### Screening crystals that contain mercury for a given volume per atom

A volume per atom of 22.7 Å³, within 0.4 Å³, is the target. The 10 candidates are crystals that contain mercury, and each is calculated individually with PET-OMAD-S+D3(BJ) in UPET.

The table below gives the known mean atomic mass for every candidate.

| candidate | structure | mean atomic mass (u) |
|---|---|---|
| ZnCdHg2S4 | Amm2 | 88.4 |
| ZnHgS2 | P3m1 | 82.5 |
| Hg5Te3Se2 | I-4m2 | 154.4 |
| ZnHgS2 | P6_3mc | 82.5 |
| Hg3TeS2 | P3m1 | 132.2 |
| ZnHg2Te3 | Imm2 | 141.6 |
| Na2HgO2 | I4/mmm | 55.7 |
| Mg2Cd3Hg3S8 | P222 | 77.8 |
| HgCdSe2 | P3m1 | 117.7 |
| MgZnHgS3 | P3m1 | 64.4 |

For crystals that contain mercury, earlier results link mean atomic mass and volume per atom. Those with a higher mean atomic mass mostly have a larger volume per atom. This relation guides the choice. The first calculation is for HgCdSe2. It yields a volume per atom of 27.6 Å³. The result is above the target. The next candidate, ZnHgS2 (P6_3mc), has a lower mean atomic mass of 82.5 u and gives 21.4 Å³. A straight line through the last two points indicates a mean atomic mass of about 89.9 u, and ZnCdHg2S4, whose mean atomic mass of 88.4 u is the nearest among the rest, returns 22.8 Å³. This value is within the tolerance. The search thus ends after three runs with this crystal.